The goal is a density of 8.02 g/cm³ for PdTe2 (CdI2 type), within 0.01 g/cm³. We change the pressure and calculate the density with PBE, using ABINIT 10.8.3. The available settings are 0, 0.5, 1 and 2 GPa. No other values can be used.

At 0 GPa, the first run gives 7.88 g/cm³. With 0.5 GPa we get 7.95 g/cm³. We chose this setting because the last value was too low and pressure raises the density. We draw a straight line through the last two results. It meets the target at about 1.00 GPa. We run at 1 GPa, the closest setting we have, and get 8.02 g/cm³. The result at 1 GPa is 8.02 g/cm³. This is close enough to 8.02 g/cm³, so we stop here.